# Finding the biaxial strain in the (001) plane that gives Ba2TiSnO6 (P4/mmm) a chosen in-plane stress

Using PET-OMat-S in UPET, I searched for the biaxial strain in the (001) plane at which Ba2TiSnO6 (P4/mmm) has an in-plane stress of 4.2 GPa, with a tolerance of 0.4 GPa. In practice, runs were possible at the following settings and no others: -1.5, -0.75, +0.75 and +1.5 %.

A first run was made at −0.75 %, and the result is −2.2 GPa. It is known that more stretching needs more tensile stress. As the result up to this point was too low, this pointed towards +0.75 %, which gave 2.1 GPa.

A linear estimate from the last two runs puts the target at roughly +1.48 %, so the next run was at +1.5 %, the closest setting available. It gives 4.0 GPa. The result is within the tolerance of the target, so the search finished after three runs.